# Ba3P4 (Fdd2): setting mean nearest-neighbour distance by thickness of a film with (010) faces

Goal: find the thickness of a film with (010) faces at which the mean nearest-neighbour distance of Ba3P4 (Fdd2) reaches 2.6557 Å, within 0.0003 Å. Calculations with PBE in the unnamed plane-wave code. The grid of settings is fixed at 4.6, 9.2, 13.8 and 18.3 Å, so every run has to use one of these.

First run at 4.6 Å gives 2.6348 Å. Too low on the first run, which already used an extreme setting. The search can only continue on the opposite side. 9.2 Å gives 2.6512 Å. Moving further in the same direction, to 13.8 Å: 2.6548 Å. Still short of the target. Further on, at 18.3 Å: 2.6556 Å. That meets the target of 2.6557 Å within tolerance. Search closed after four runs.

Below is each run from this entry, listed in the order it was made.

| thickness (Å) | mean nearest-neighbour distance (Å) |
|---|---|
| 4.6 | 2.6348 |
| 9.2 | 2.6512 |
| 13.8 | 2.6548 |
| 18.3 | 2.6556 |